Volume per atom of KIn2AgSe4 (I-4) as a function of pressure

At which pressure does KIn2AgSe4 (I-4) attain a volume per atom of 28.44 Å³, to within 0.40 Å³? This was determined from SevenNet-l3i5 calculations performed with SevenNet. Calculations are available only at the following settings: 0, 2, 4 and 8 GPa.

The search started at 0 GPa with a result of 32.58 Å³. Because pressure lowers the volume per atom, a value that is too high indicates on which side the target lies. The next run was therefore made at 2 GPa and yielded 28.34 Å³. The tolerance is thus satisfied, and the search terminates after two runs. Interpolation between the calculated points places the exact value of 28.44 Å³ near 1.95 GPa.